Calculations with PET-OMAD-S in UPET, one candidate at a time, look for an elastic constant C44 of 22 GPa within 4 GPa among 14 crystals of space group P4/mmm.

From previous calculations, the candidates have the following volumes per atom:

| candidate | volume per atom (Å³) |
|---|---|
| SrLi4Se2Br2 | 25.0 |
| Ga2TeS | 21.3 |
| Ta3Si5 | 14.8 |
| AgPt | 15.7 |
| VPd | 13.6 |
| K2PtCl4 | 28.5 |
| TiTaAl2 | 16.0 |
| TaRh | 15.4 |
| Cs2InAgI6 | 40.3 |
| GeSnS2 | 21.4 |
| CaMg2PN | 16.4 |
| MgHgS2 | 19.0 |
| TaAlRu2 | 14.3 |
| KLaSn2Se6 | 29.1 |

In earlier results for crystals of space group P4/mmm, volumes per atom and elastic constants C44 mostly move in opposite directions: a larger volume per atom usually means a lower elastic constant C44. This guides the choice. First candidate: KLaSn2Se6, 6 GPa. Below the target, so a smaller volume per atom is tried next. SrLi4Se2Br2, at 25.0 Å³, gives 4 GPa. For SrLi4Se2Br2 the value went the wrong way, so volume per atom is not the only factor. Continuing. Since the target is undershot, the next candidate is GeSnS2, whose volume per atom is smaller at 21.4 Å³, and it returns 14 GPa. Linear estimate for volume per atom: about 18.5 Å³. Next MgHgS2, the nearest remaining at 19.0 Å³: 31 GPa. A straight line through the last two results puts the target at a volume per atom of about 20.3 Å³. Nearest among those left is Ga2TeS (21.3 Å³), giving 23 GPa. Match found after five runs: this crystal meets 22 GPa within tolerance.